Searching crystals of space group P4/mmm for a wanted density

The question is which of 9 crystals of space group P4/mmm has a density of 3.390 g/cm³, within 0.300 g/cm³. The density is calculated for one candidate at a time with PBE in SIESTA 5.4.2. The mean atomic mass of each candidate is already known and is listed below.

<table>
<tr><th>candidate</th><th>mean atomic mass (u)</th></tr>
<tr><td>Mn2ZnAu</td><td>93</td></tr>
<tr><td>ZrTiPb2O6</td><td>65</td></tr>
<tr><td>PdRh</td><td>105</td></tr>
<tr><td>SrAl2SnO6</td><td>36</td></tr>
<tr><td>Ba2MnCrO6</td><td>48</td></tr>
<tr><td>Mg2AsH</td><td>31</td></tr>
<tr><td>Ba2NbBiO6</td><td>67</td></tr>
<tr><td>CoTc</td><td>78</td></tr>
<tr><td>YInN2</td><td>58</td></tr>
</table>

For crystals of space group P4/mmm, those whose mean atomic mass is higher have mostly had a density that is higher as well, according to earlier results. That guides which candidate comes next.

1. The first candidate is Mn2ZnAu, and its density comes out as 9.964 g/cm³.
2. Too high, so I pick SrAl2SnO6, whose mean atomic mass is lower at 36 u. Its result is 5.500 g/cm³.
3. Since the value is too high, a lower mean atomic mass is needed. Mg2AsH has 31 u and gives 3.063 g/cm³.

Summary after three runs: the search found no crystal. With 3.390 g/cm³ as the target, the search rule and the results in hand place the wanted mean atomic mass between 31 u and 36 u, and no remaining candidate has a value there. The closest result was 3.063 g/cm³, for Mg2AsH.